At what thickness of a film with (10-10) faces does the band gap of MgTe (wurtzite) reach 2.459 eV, within 0.010 eV? Calculations with PBEsol in GPAW answer this question. The settings open to calculation are 4, 7.9, 11.9 and 15.8 Å.

At 7.9 Å, the calculation yields 2.496 eV.

The first result is too high. A second run at 11.9 Å is needed to see the trend, and it gives 2.453 eV. The result of 2.453 eV at 11.9 Å meets the target. In total, two runs were needed.